The task is to find the share of Ir replaced by Rh at which AlIr (CsCl type) has a transverse speed of sound of 3.06 km/s, to within 0.01 km/s. Calculations with PBEsol, run in Quantum ESPRESSO 7.5, are used for this. Runs can be carried out at 0, 25, 50, 75 and 100 %, and at no other setting.

A first calculation at 0 % gives 2.91 km/s. Since the first run sat at the end of the available range and fell short of the target, the remaining candidates all lie on one side. 50 % is taken next and yields 3.08 km/s. The target is bracketed by the runs at 0 % and 50 %. At 25 %, in between, the result is 3.06 km/s. This meets the target of 3.06 km/s within the tolerance. The search is complete.

The following table gives the runs in the sequence in which they were carried out.

```
share replaced (%)  transverse speed of sound (km/s)
0                                               2.91
50                                              3.08
25                                              3.06
```